Finding the pressure that gives SiO2 (rutile) the required volume per atom

To find the pressure that gives SiO2 (rutile) a volume per atom of 7.740 Å³ (within 0.009 Å³), we ran a series of r2SCAN calculations in VASP 6.6.1. For this question, the choice is limited to 0, 2, 4 and 8 GPa, since those are the only settings at which runs are possible.

Run 1 is at 0 GPa and yields 7.790 Å³. At this point the result is too high. It is known that pressure lowers the volume per atom. Following that, the next run uses 4 GPa, and the value there is 7.692 Å³. A linear estimate from the last two runs puts the target near 2.0 GPa. We run at 2 GPa, the closest available setting, and get 7.740 Å³. This is acceptably close to the target of 7.740 Å³, so the search is complete.